### Among crystals that contain yttrium, a crystal with the wanted formation energy

One candidate at a time, RPA@r2SCAN calculations in VASP 6.6.1 give the formation energy of 12 crystals that contain yttrium, with the aim of reaching -1.58 eV/atom within 0.10 eV/atom. Structural relaxation had been done earlier, with r2SCAN.

The following table lists the candidates and their mean atomic masses, which are already known.

| candidate | structure | mean atomic mass (u) |
|---|---|---|
| YN | P6_3/mmc | 51.5 |
| YP | CsCl type | 59.9 |
| LiYRhSb | F-43m | 80.1 |
| YCuS2 | P-4m2 | 54.1 |
| YGaO3 | R3c | 41.3 |
| YAl3O6 | R3 | 26.6 |
| Y2O3 | R-3c | 45.2 |
| YBi | CsCl type | 148.9 |
| YAlCO | P6_3mc | 36.0 |
| YAgO2 | R-3m | 57.2 |
| YSb | CsCl type | 105.3 |
| YAs | CsCl type | 81.9 |

For crystals that contain yttrium, earlier results indicate that the mean atomic mass and the formation energy tend to rise together: a higher mean atomic mass mostly means a higher formation energy. The choice of candidates follows this. The first result is that of YP: -1.23 eV/atom. With the value too high, a candidate with a lower mean atomic mass follows. Y2O3, whose mean atomic mass is 45.2 u, gives -3.87 eV/atom. The last two results, joined by a straight line, point to a mean atomic mass of about 58.0 u. Running YAgO2 (57.2 u), the nearest remaining, gives -2.49 eV/atom. For reference, the mean atomic mass sought lies in the interval from 57.2 u to 59.9 u, as follows from the results so far and the rule used to choose candidates. The untried candidates all lie outside this interval. The search therefore closes without a match, and the closest computed value is -1.23 eV/atom, for YP.